Data for In2Au (antifluorite): phonon-limited resistivity at 300 K against pressure

Sought: the pressure that gives In2Au (antifluorite) a phonon-limited resistivity at 300 K of 7.28 μΩ cm, within 0.10 μΩ cm. All runs were made with PBEsol in ABINIT. No settings other than 0, 2, 4 and 8 GPa were considered in the calculations.

The value obtained in the first run, at 0 GPa, is 7.87 μΩ cm.

The extreme setting used first gave too high a value. Consequently, only the settings on one side were left to be tried, and the run with 4 GPa followed, yielding 6.59 μΩ cm.

The last two runs, joined by a straight line, place the target at about 1.8 GPa. At 2 GPa, the nearest setting available, 7.21 μΩ cm is obtained.

The deviation from the target is within the tolerance. The search was therefore closed.